We looked for a density of 4.507 g/cm³, within 0.100 g/cm³, among 14 crystals that contain oxygen. One candidate at a time was calculated with r2SCAN in the unnamed code.

The following table lists the mean atomic mass, which is known for every candidate.

```
candidate  structure  mean atomic mass (u)
SrZrTi2O6     P4/mmm                 37.06
LiTi2BiO6     P4/mmm                 40.76
Sr2ZnWO6        I4/m                 52.05
Mg3ZnO4         R-3m                 25.29
ZrSiGe2O8       Imm2                 32.71
Te3SeO12        P4/m                 40.86
Sr2ZrSnO6     P4/mbm                 48.12
VSnO2           R-3m                 50.41
BaSrO4          Pmmn                 48.16
TaAlPb2O6       Pmm2                 71.83
KCuSbO3         Imm2                 45.40
ScGaO3            Cm                 32.54
Li2GeO3       Cmc2_1                 22.42
Ta3NbO10          Cm                 56.84
```

In earlier results for crystals that contain oxygen, crystals whose mean atomic mass is higher mostly have a higher density. We rely on this trend when selecting candidates. For the first candidate, SrZrTi2O6, the density came out as 5.332 g/cm³. The value was too high. The next candidate, ZrSiGe2O8, has a lower mean atomic mass of 32.71 u, and it gave 5.548 g/cm³. With ZrSiGe2O8, the result moved away from the target. This shows that the mean atomic mass is not the whole story. To lower the result, the next candidate needed a lower mean atomic mass. Li2GeO3, with 22.42 u, gave 3.526 g/cm³. Drawing a straight line through the last two results gives a mean atomic mass of about 27.41 u for the target. We chose Mg3ZnO4, at 25.29 u, and obtained 4.466 g/cm³. It is therefore the crystal that was looked for. The search required four runs.